We are given 10 crystals that contain selenium and need one with a maximum zone-centre phonon frequency without LO shift of 418.5 cm⁻¹, to within 6.0 cm⁻¹. Candidates are calculated one by one using PET-OMat-S+D3(BJ) in UPET 0.3.1. For each candidate, the volume per atom from earlier calculations is listed here.

```
candidate           volume per atom (Å³)
MgZn3Be2Se6 (P31m)                20.979
Zn3HgSeS3 (P3m1)                  21.759
GaSe (C2/m)                       24.412
ZrSn2Se2S4 (P3m1)                 23.247
Bi2TeSeS (R3m)                    29.009
TiSn3SeS7 (Cm)                    21.977
P2TeSeS (C2/m)                    22.262
ZrSeS (C2/m)                      23.231
W2MoSeS5 (Cm)                     17.955
Mg4Te2SeS (P-42m)                 28.165
```

To guide the choice, we use a trend from earlier results for crystals that contain selenium: those with a larger volume per atom mostly have a lower maximum zone-centre phonon frequency without LO shift. A first calculation on GaSe returns 292.4 cm⁻¹. As the value falls short of the target, the next candidate should have a smaller volume per atom. This is MgZn3Be2Se6, at 20.979 Å³, which gives 499.9 cm⁻¹. From a linear estimate, the target corresponds to a volume per atom near 22.326 Å³. The closest remaining crystal is P2TeSeS, at 22.262 Å³, and its result is 419.9 cm⁻¹. Here we have found the crystal in question, and no further run is needed.